## Selection of a crystal with a given Debye temperature from crystals of space group Pm

It is to be determined which of 10 crystals of space group Pm reaches a Debye temperature of 273.69 K, with a tolerance of 20.00 K. The calculations are run one candidate at a time in MACE, with MACE-MPA-0.

The candidates are listed with their known mean atomic mass.

```
candidate     mean atomic mass (u)
Cu3AgPt2                    114.78
Ni3PdSi4                     49.35
Ti7CoSi8                     38.67
Si2GeSnO8                    31.29
TiRuWN3                      62.47
CoNi5PdIrSi8                 54.73
Ti4Ni3IrSi4                  56.01
Y2GaInN4                     52.30
Mg8Te3Se2S3                  51.96
TiSi2GeO8                    25.39
```

The candidates were chosen with the help of a trend seen in earlier results for crystals of space group Pm: where the mean atomic mass is higher, the Debye temperature is mostly lower.

A first calculation for Ni3PdSi4 yields 469.26 K. The result is above the target. TiRuWN3, whose mean atomic mass is higher (62.47 u), is calculated next, and 422.50 K is obtained. Fitting a straight line to the last two results gives a mean atomic mass of about 104.22 u. So Cu3AgPt2 is next, at 114.78 u. Its result is 280.05 K. This crystal is therefore the one that was sought, and the search ends after three runs.